Which of the 11 crystals that contain indium has an elastic constant C11 of 60.90 GPa, to within 7.00 GPa? The elastic constant C11 is calculated for one candidate at a time with PET-OMat-S+D3(BJ) in UPET. Each candidate's mean nearest-neighbour distance has already been calculated. The values are summarised in the table below.

| candidate | structure | mean nearest-neighbour distance (Å) |
|---|---|---|
| Ga3InSb4 | P-4m2 | 2.6841 |
| In2TeSe | P-6m2 | 2.7521 |
| Ga5InSb6 | P3m1 | 2.6740 |
| InTe | R3m | 2.8229 |
| VInC2 | P6_3mc | 1.9491 |
| In4SeS3 | P3m1 | 2.5672 |
| InS | R3m | 2.5356 |
| In4AsP2N | R3m | 2.4263 |
| In4SbP3 | P-43m | 2.6038 |
| InBN2 | P-4m2 | 1.7814 |
| InSe | R3m | 2.6633 |

Earlier results for crystals that contain indium show that those with a larger mean nearest-neighbour distance mostly have a lower elastic constant C11, and this guides the choice of the next candidate.

For the first candidate, InTe, the result is 50.78 GPa.

The last result is short of the target, so the search moves to In2TeSe, which has a smaller mean nearest-neighbour distance (2.7521 Å). It returns 54.11 GPa.

The value is close enough to 60.90 GPa, so this is the crystal required.